### A crystal with a given minimum direct gap among crystals that contain aluminium

We search 14 crystals that contain aluminium for a minimum direct gap of 4.09 eV, within 0.10 eV. Each candidate is calculated in turn with LDA in Quantum ESPRESSO. The geometries used here come from a prior PBE relaxation.

The candidates and their known mean atomic mass are listed here.

```
candidate	structure	mean atomic mass (u)
AlGa2N3	Imm2	34.74
AlInAsP	P3m1	61.92
Al2GaP3	Imm2	36.10
Al3PN2	Cmc2_1	23.32
ScAl3O6	P-3m1	22.19
Mg4NbAlO8	I-4	24.65
LaYAl2O6	P4/mmm	37.78
Al4GaBN6	P3m1	22.71
ScAlInN3	P3m1	38.13
GaAlP2	P-4m2	39.66
Al2GaSb3	Imm2	81.49
YSc2Al3N6	C2/m	28.65
AlP	zinc blende	28.98
LaAlO3	I4/mcm	42.78
```

The choice is guided by earlier results for crystals that contain aluminium. In these, the minimum direct gap is mostly smaller where the mean atomic mass is higher.

First candidate: ScAlInN3. Result: 1.45 eV. To bring the value up, a crystal with a lower mean atomic mass is chosen. This is ScAl3O6 (22.19 u), which gives 4.03 eV. The result for ScAl3O6, 4.03 eV, lies within tolerance of the target. The search ends here.